## Finding the biaxial strain in the (110) plane that sets the volume per atom of WO3 (ReO3 type)

We wish to know the biaxial strain in the (110) plane at which the volume per atom of WO3 (ReO3 type) comes to 14.113 Å³, give or take 0.020 Å³. Calculations with rVV10, carried out in Quantum ESPRESSO 7.5, will settle the question. The settings at which a run can be made are -0.75, 0, +0.75 and +1.5 %, and none besides.

The first run, at 0 %, gives 14.236 Å³.

Our value is too high at this stage. Since stretching a crystal usually gives it more volume, the next setting to try is −0.75 %, and it gives 14.106 Å³.

This is within the tolerance, so the search stops here.